Screening crystals that contain sodium for a wanted value of the effective electron mass

This experiment searches 12 crystals that contain sodium for an effective electron mass of 0.263 mₑ, allowing 0.020 mₑ either way. Each candidate is calculated separately with PBE, using CP2K.

Earlier calculations give the minimum direct gap for every candidate, as the following table shows.

```
candidate   structure  minimum direct gap (eV)
NaLaHfTiO6      F-43m                      2.3
NaAg4Cl5         C2/m                      1.4
Rb5NaSe3        P-62m                      1.0
NaLaSn2O6        Amm2                      1.4
KNaBi2O6           R3                      1.3
NaYZnN2          I4mm                      1.0
Na2MgSi2O6        R-3                      3.6
NaTaO3            R-3                      4.9
Na3IO           Pm-3m                      1.9
CsNaPb2F6          R3                      4.0
NaLi2F3        I4/mmm                      7.3
NaAgSe         I4/mmm                      1.9
```

Earlier results for crystals that contain sodium show that those with a larger minimum direct gap mostly have a larger effective electron mass. This guides the choice of the next candidate.

NaAgSe is calculated first, and its effective electron mass is 0.348 mₑ. Since the value is too high, the next crystal should have a smaller minimum direct gap. The choice is NaAg4Cl5, at 1.4 eV, and it yields 0.299 mₑ. The value is too high, so the search turns to a smaller minimum direct gap: KNaBi2O6, at 1.3 eV, gives 0.408 mₑ. KNaBi2O6 takes the value further from the target, not closer, which shows that the minimum direct gap is only part of the picture. The search carries on. Since the value is too high, the next crystal should have a smaller minimum direct gap. The choice is Rb5NaSe3, at 1.0 eV, and it yields 0.254 mₑ. This value satisfies the tolerance, and the search among the crystals stops with this one.